# Picking out one of the crystals of space group C2 by its band gap

So here's the problem: of 10 crystals of space group C2, which one has a band gap of 3.34 eV, to within 0.10 eV? We'll compute the band gap one candidate at a time, with evGW0@r2SCAN in VASP. The structures weren't relaxed again. They had been relaxed with HSE06 before. What we already know for every candidate is the mean atomic mass, listed here.

| candidate | mean atomic mass (u) |
|---|---|
| Sc2In2P3F3 | 46.95 |
| Ga2Cu2Se3S | 66.94 |
| Ga2Ag2TeSe3 | 89.96 |
| In2Ag2TeSe3 | 101.24 |
| La2TaNbS8 | 67.35 |
| TaNb3Ga4O16 | 41.44 |
| CdCu2SnSe2S2 | 72.53 |
| Zr2HfTiS2O6 | 47.41 |
| Al3GaIn6P10 | 57.47 |
| Na2BiSbO4 | 55.09 |

Earlier results for crystals of space group C2 show that those with a higher mean atomic mass mostly have a smaller band gap. That gives us a way to choose the next candidate. Let's begin with Ga2Ag2TeSe3. Its band gap is 1.32 eV. The result is below the target, so we pick a crystal with a lower mean atomic mass, namely Ga2Cu2Se3S at 66.94 u, and get 1.11 eV. Against what the rule of thumb suggests, Ga2Cu2Se3S takes us further from the target, which shows the mean atomic mass isn't the whole story. Since that's too low, we look for a lower mean atomic mass. For TaNb3Ga4O16 the mean atomic mass is 41.44 u, and the result is 5.17 eV. If we draw a straight line through the last two points, the target sits at a mean atomic mass near 52.93 u. The closest remaining candidate is Na2BiSbO4, at 55.09 u, which gives 2.69 eV. A linear estimate from the last two results points to a mean atomic mass of roughly 51.51 u. So we take Zr2HfTiS2O6, whose mean atomic mass is 47.41 u, and get 3.31 eV. That meets the target of 3.34 eV within the tolerance, so this crystal is the answer. The search took five runs.